## Finding a target band gap among crystals of space group Pm

The question here is which of 10 crystals of space group Pm reaches a band gap of 3.178 eV, within 0.100 eV. Candidates are calculated one after the other with G0W0@PBEsol, using VASP 6.6.1. Before these calculations, all structures were relaxed with a different method, PBE.

The table below lists the mean atomic mass of each candidate, which was known before the search began.

```json
[
  {"candidate": "BaTiSO2", "mean atomic mass (u)": 49.85},
  {"candidate": "Ga3AlN4", "mean atomic mass (u)": 36.52},
  {"candidate": "Al2GaSb2As", "mean atomic mass (u)": 73.69},
  {"candidate": "ScAlGaBP4", "mean atomic mass (u)": 34.55},
  {"candidate": "ScAl2GaN4", "mean atomic mass (u)": 28.08},
  {"candidate": "Al3BN4", "mean atomic mass (u)": 18.47},
  {"candidate": "AlGa2BP4", "mean atomic mass (u)": 37.64},
  {"candidate": "Al2In2SbAs2P", "mean atomic mass (u)": 73.27},
  {"candidate": "Al3InN4", "mean atomic mass (u)": 31.47},
  {"candidate": "Ga3AlAs4", "mean atomic mass (u)": 66.98}
]
```

Among crystals of space group Pm, earlier results suggest that the band gap mostly falls as the mean atomic mass rises. The search uses this to choose the next candidate. For the first candidate, Ga3AlAs4, the calculation gives 1.040 eV. Too low, so the next choice is AlGa2BP4, whose mean atomic mass is lower (37.64 u). The result is 1.378 eV. To bring the result up, the search picks a crystal with a lower mean atomic mass: Al3BN4 (18.47 u). It gives 5.783 eV. A linear estimate from the last two results places the target near a mean atomic mass of 29.81 u. The closest remaining candidate is Al3InN4, at 31.47 u. It gives 3.220 eV. This is the crystal that was looked for, found after four runs.